Among 12 crystals of space group P4/nmm, I searched for one with a density of 5.2 g/cm³, within 0.4 g/cm³. The calculations used PBE in VASP, one candidate per run.

The mean atomic mass is already known for each candidate. Here it is:

| candidate | mean atomic mass (u) |
|---|---|
| PtW5Te | 177.4 |
| WS2 | 82.7 |
| TaSi | 104.5 |
| Os | 190.2 |
| NdHf | 161.4 |
| Zn2Sb | 84.2 |
| YCuAs | 75.8 |
| ZrTiN | 51.0 |
| GeBi5O | 161.9 |
| Co2Si | 48.7 |
| LuTa2 | 179.0 |
| Zn2S | 54.3 |

Among crystals of space group P4/nmm, a higher mean atomic mass mostly goes with a higher density. That is what earlier results show. It guided my choice here.

I started with Zn2Sb, which gives 6.5 g/cm³. Too high, so I picked YCuAs, whose mean atomic mass is lower at 75.8 u. Its result is 6.0 g/cm³. The result is above the target. I moved to a crystal with a lower mean atomic mass, Zn2S with 54.3 u. It comes out at 5.0 g/cm³. That settles it, after three runs in total.